The question was at which strain along the line at right angles to a shortest lattice vector under uniaxial stress BiSbTe2Se (single layer) would have an electron affinity of 4.426 eV, to within 0.020 eV. Calculations with PW91 in GPAW were used to answer it. Before these calculations, all structures had been relaxed with r2SCAN. Calculations could be done only for the settings 0, +1.5, +3 and +4.5 %, and no values between or beyond these were available.

The first run, at 0 %, gave 4.311 eV. Since the first run had been at the end of the available settings and its value was too low, the remaining candidates all lay on one side. Running +1.5 % next gave 4.415 eV. This result was close enough to the target of 4.426 eV, and the search was stopped after two runs.